At which thickness of a film with (100) faces does the minimum direct gap of ZnGeN2 (Pna2_1) come to 1.13 eV, within 0.01 eV? This question is answered here with PBEsol calculations in VASP. Only the settings 5.4, 8.2, 10.9 and 13.6 Å were available for the runs.

Starting at 8.2 Å, the calculation returns 1.24 eV. The result is above the target, but with only one run it is not clear in which direction to change the setting, so I ran a second calculation at 10.9 Å, giving 1.13 eV. Since this result lies within the tolerance, the search was complete after two runs.